A mean nearest-neighbour distance of 2.8492 Å, within 0.0300 Å, was sought among 10 crystals of three elements by calculating one candidate at a time with PBE in CP2K 2026.2. The mean atomic mass of each candidate is already known and is listed below.

| candidate | mean atomic mass (u) |
|---|---|
| Al4SiC2 (R3m) | 23 |
| KAsS2 (R-3m) | 45 |
| IrMoO6 (P4/mmm) | 48 |
| Ca3ReH7 (P6_3/mmc) | 28 |
| MgCuO2 (R-3m) | 30 |
| TiCo6Ge6 (P6/mmm) | 64 |
| Pt4Bi7Sb (R3) | 197 |
| Ta2HgMo (Heusler) | 165 |
| Nb2SiC (Pmmn) | 56 |
| TaNbP2 (Pmc2_1) | 84 |

The selection was guided by earlier results for crystals of three elements, in which a higher mean atomic mass is mostly accompanied by a larger mean nearest-neighbour distance.

1. A value of 2.5411 Å was obtained for the first candidate, TaNbP2.
2. As the value fell short of the target, Ta2HgMo, whose mean atomic mass is higher at 165 u, was calculated next and gave 2.8637 Å.

The search ended with Ta2HgMo, whose value of 2.8637 Å meets the target of 2.8492 Å.